One of 11 crystals of space group R3 is wanted whose band gap is 4.59 eV within 0.20 eV. The band gap comes from rSCAN runs in VASP, one crystal per run. The calculations use structures relaxed previously with PBEsol.

The candidates and their known mean atomic mass:

| candidate | mean atomic mass (u) |
|---|---|
| Sc4AlGa3O12 | 30.40 |
| MgCdSn2O6 | 47.01 |
| Co3NiSi4 | 43.48 |
| Mg2SiGeO6 | 24.53 |
| ScFe2BiO6 | 46.16 |
| In3SbO6 | 56.22 |
| Al2GaInO6 | 33.45 |
| HfZn2SnO6 | 52.40 |
| La5ScO9 | 58.90 |
| Al4NiPt3 | 93.98 |
| AlGa3O6 | 33.21 |

In earlier results for crystals of space group R3, mean atomic masses and band gaps mostly move in opposite directions: a higher mean atomic mass, a smaller band gap. The selection follows this trend.

Starting with Al2GaInO6, the band gap comes out at 3.78 eV.

The value falls short of the target, so the next candidate has a lower mean atomic mass. Mg2SiGeO6, at 24.53 u, gives 5.43 eV.

A straight line through the last two results gives a target mean atomic mass of about 29.07 u. Sc4AlGa3O12, at 30.40 u, is the closest one left and yields 4.67 eV.

This crystal is the one sought, and the search ends here.